### Search over strain along [100] under uniaxial stress for the density of Zr2HfTiO8 (I-42m)

Goal: find the strain along [100] under uniaxial stress at which the density of Zr2HfTiO8 (I-42m) reaches 6.85 g/cm³, within 0.01 g/cm³. Calculations with r2SCAN in VASP 6.6.1. Runs are possible only at -3, -1.5, 0, +1.5 and +3 %.

Starting at 0 %: 6.77 g/cm³. As stretching a crystal usually lowers its density, a value that is too low calls for a step toward -1.5 %. That run gives 6.81 g/cm³. Straight-line estimate: -3.0 %. Next run at -3 %, the nearest available, returns 6.85 g/cm³. This result is close enough to 6.85 g/cm³, and the search ends.